### Among crystals that contain iron, a crystal with the wanted maximum atomic spin moment

Which of these 9 crystals that contain iron has a maximum atomic spin moment of 3.943 μB, to within 0.030 μB? We work through them one at a time with HSE06 in the unnamed plane-wave code.

The following table collects the mean nearest-neighbour distance of the candidates from earlier calculations.

```
candidate,structure,mean nearest-neighbour distance (Å)
FeRu5Sn6,C2/m,2.66
Fe3As,P6_3/mmc,2.55
Fe3Pt,Cu3Au type,2.67
BaYFe2O5,P4/mmm,2.13
InFe2Pb,Imm2,2.75
Fe2CoGe,F-43m,2.51
Fe2PtSi,F-43m,2.56
FeCu3Se2S2,Cmm2,2.30
AlFeAu2O4,R-3m,2.00
```

Among crystals that contain iron, a larger mean nearest-neighbour distance mostly goes with a smaller maximum atomic spin moment, according to earlier results. This tells us where to look first. We start with InFe2Pb, which gives 3.015 μB. Below target, so we go to BaYFe2O5, whose mean nearest-neighbour distance is smaller at 2.13 Å. Result: 3.925 μB. The result lies within the tolerance, so this crystal is the one we wanted.